For Ga2InBi2Sb (P3m1), we search for the biaxial strain in the (0001) plane that gives a mean nearest-neighbour distance of 2.761 Å within 0.001 Å. The calculations use vdW-DF-cx in SIESTA. Only the settings -0.75, 0, +0.75 and +1.5 % are open to calculation.

We start at 0 % and obtain 2.755 Å.

So far the result is too low, and stretching a crystal usually moves its atoms apart. The search therefore continues with +1.5 % and obtains 2.767 Å.

A straight line through the two latest results crosses the target near +0.75 %. We therefore calculate at +0.75 %, the nearest setting, and get 2.761 Å.

The value falls within the tolerance, and the search concludes here.